## Determination of the biaxial strain in the (110) plane that yields a prescribed minimum direct gap in KHF2 (I4/mcm)

At which biaxial strain in the (110) plane does the minimum direct gap of KHF2 (I4/mcm) come to 8.050 eV, within 0.020 eV? This is determined below with SCAN in GPAW. Prior to these calculations, the structures were relaxed with LDA. The settings considered here are restricted to -2.4, -1.2, 0, +1.2 and +2.4 %.

Starting at 0 %, the calculation gives 8.342 eV. The result exceeds the target. A second run, at -2.4 %, is needed to establish the direction, and it gives 8.438 eV. The change moved the value away from the target. A run on the opposite side, at +2.4 %, yields 8.063 eV. The result is therefore sufficiently close to the target of 8.050 eV, and no further runs were needed.